For BaS (rock salt), we searched for the uniaxial strain along z at which the volume per atom equals 31.87 Å³ to within 0.06 Å³, using PBEsol as implemented in the unnamed plane-wave code. Runs could be performed only at -3, -2.5, -2, -1, -0.5, 0, +0.5, +1, +1.5, +2 and +3 %.

Starting at 0 %, we obtain 31.73 Å³. At this point the value is too low. It is known that stretching a crystal usually gives it more volume. Following this, we chose +0.5 %, which gives 31.89 Å³. The result falls within the tolerance, which completes the search after two runs. By interpolation between the runs, the exact value of 31.87 Å³ corresponds to about +0.438 %.